At which biaxial strain in the (100) plane does the in-plane stress of Ag2AuBi2 (Cmce) reach 1.571 GPa, within 0.300 GPa? We answer this with r2SCAN calculations in VASP. Only the settings -2.4, -1.2, +1.2 and +2.4 % are available, so the search is limited to these values.

We start at -1.2 % and get -1.644 GPa. The value so far is too low. Since more stretching needs more tensile stress, we move to +1.2 %, which gives 0.932 GPa. Right direction, but still short. Going on to +2.4 % gives 1.721 GPa. The result matches the target within the tolerance, so we stop here.